Calculations with SevenNet-l3i5+D3(BJ) in SevenNet were used to find the strain along [001] under uniaxial stress giving MgO (P4_2/mnm) a transverse strain of -1.0 %, within 0.1 %. The set of settings was fixed in advance at -2, -1, +1 and +2 %, so runs could be made at these values only.

The search began at -2 %, which gave 0.9 %.

With the value so far too high, the search moved to the side indicated by the physics, because a crystal that is stretched in one direction usually shrinks across it. The run at -1 % gave 0.5 %.

A linear estimate from the last two runs put the target at about +2.8 %. The run was made at +2 %, the nearest available, and gave -1.0 %.

This was close enough to -1.0 %, and the search was closed after three runs.